For 9 crystals that contain zirconium I look for a mean nearest-neighbour distance of 2.156 Å, allowing 0.030 Å. The mean nearest-neighbour distance is calculated in MACE 0.3.16 with MACE-MPA-0, one candidate after another.

Known beforehand is the mean atomic mass of each candidate. It is listed here.

| candidate | mean atomic mass (u) |
|---|---|
| ZrTiV2O8 (P1) | 30.75 |
| LaZrNO2 (I2_12_12_1) | 55.23 |
| ZrTaNbN3 (Cm) | 67.85 |
| BaSrZrTiO6 (Pm) | 46.00 |
| ZrHfTi2O8 (I-4m2) | 41.12 |
| Ba3ZrSn2O9 (P4/mmm) | 58.98 |
| ZrVSe4 (Pc) | 76.34 |
| Zr2N2O (C2/m) | 45.29 |
| Zr2Hf2SeS7 (Cm) | 70.23 |

For crystals that contain zirconium, earlier results show that a larger mean nearest-neighbour distance mostly comes with a higher mean atomic mass. This guides my choice among the candidates. I start with ZrVSe4 and obtain 2.591 Å. The value exceeds the target. Next comes BaSrZrTiO6, with a lower mean atomic mass of 46.00 u, and it gives 2.145 Å. This crystal meets the target of 2.156 Å, so the search ends here.